## Target maximum zone-centre phonon frequency without LO shift in crystals that contain copper

Goal: find one of 11 crystals that contain copper with a maximum zone-centre phonon frequency without LO shift of 799.1 cm⁻¹, within 20.0 cm⁻¹. Candidates are calculated one by one with SevenNet-0 in SevenNet.

Earlier calculations provide the volume per atom for all candidates, as listed here.

```
candidate          volume per atom (Å³)
Zn3Cu2O5 (R3m)                   12.122
ScCuW2O8 (P2)                    11.930
CaCu2Se2 (P-3m1)                 19.937
MnCoNi5Cu (Pmmm)                 11.098
MgCu2SiO4 (P-3m1)                10.889
CuIr (P-3m1)                     13.493
NiCu2Ag (Cm)                     13.123
Zr6ZnCu (Pm-3)                   20.702
SrCaCu2Bi4 (P4mm)                27.620
Cu2NF (P-4m2)                    11.922
NiCu2Ag (P2)                     13.165
```

In earlier results for crystals that contain copper, the volume per atom and the maximum zone-centre phonon frequency without LO shift mostly move in opposite directions. A larger volume per atom points to a lower maximum zone-centre phonon frequency without LO shift. This guides the search.

1. First we calculate Zr6ZnCu. The maximum zone-centre phonon frequency without LO shift is 182.9 cm⁻¹.
2. Too low. We pick a candidate with a smaller volume per atom, MgCu2SiO4 (10.889 Å³). The result is 791.3 cm⁻¹.

The search is complete. This is the crystal it was looking for.